## Finding the pressure at which Ag2O (Pn-3m) attains a chosen band gap

This section concerns the pressure needed for the band gap of Ag2O (Pn-3m) to reach 0.27 eV, within a tolerance of 0.01 eV. I ran r2SCAN+D3(BJ) calculations in GPAW 26.7.0 at successive settings. For the geometries, I used structures relaxed beforehand with a different method, r2SCAN. Calculations can be carried out only at the following settings: 0, 3, 6 and 12 GPa.

The initial calculation at 0 GPa resulted in 0.24 eV. My first run, at an end of the range of settings, fell short of the target. With every remaining setting on one side of it, I continued with 3 GPa and obtained 0.29 eV. For the adjacent settings 0 GPa and 3 GPa, the results enclose 0.27 eV but remain outside the tolerance. I found the closest agreement for 3 GPa, with 0.29 eV. Linear interpolation between 0 GPa and 3 GPa suggests that the target corresponds to about 1.8 GPa.